Choice of biaxial strain in the (0001) plane for a target in-plane stress in AgPtRu2 (P3m1)

The biaxial strain in the (0001) plane at which the in-plane stress of AgPtRu2 (P3m1) equals −18.45 GPa, to within 2.00 GPa, is found by calculations in VASP 6.6.1 with PBEsol. Only the following settings are available for calculation: -3, -1.5, +1.5 and +3 %.

The first run, at +3 %, gives 12.94 GPa. With the value too high, the next setting is chosen on the side indicated by physics: more stretching needs more tensile stress. This gives −1.5 %, with the result −8.80 GPa. Fitting a straight line to the last two runs gives roughly −3.5 %. The closest setting is −3 %, where the value is −19.14 GPa. This meets the target: at −3 %, the value is −19.14 GPa. The search took three runs.